### Searching crystals that contain magnesium for a wanted band gap

We have 8 crystals that contain magnesium. We want one with a band gap of 2.134 eV, give or take 0.090 eV. Each candidate is calculated in turn with optB88-vdW in VASP 6.6.1. Structure relaxation was done separately, with r2SCAN. We already know the mean atomic mass of every candidate. It is listed below:

```
candidate,structure,mean atomic mass (u)
Mg2Cd2TeS3,R3m,62.15
MgHg4Te5,I-4m2,146.47
MgHg3O4,Cmmm,86.26
Mg4Zn3O7,R-3m,28.95
MgZn2O3,Cmc2_1,33.84
MgCd4Te3Se2,R3m,101.47
MgZnCd2Se4,Cm,78.80
CaMgC2O6,R-3,18.44
```

Among crystals that contain magnesium, a higher mean atomic mass mostly goes with a smaller band gap. Earlier results show this. It guides which candidate to try next.

We start with MgZnCd2Se4. The result is 0.951 eV. We are below the target. We pick a crystal with a lower mean atomic mass. That is Mg2Cd2TeS3, with 62.15 u, and it gives 0.255 eV. This goes against the rule of thumb: Mg2Cd2TeS3 lies further from the target. The mean atomic mass alone does not decide the outcome. We go on. We are below the target. We pick a crystal with a lower mean atomic mass. That is Mg4Zn3O7, with 28.95 u, and it gives 2.151 eV. This is the crystal we wanted. No further candidates are needed.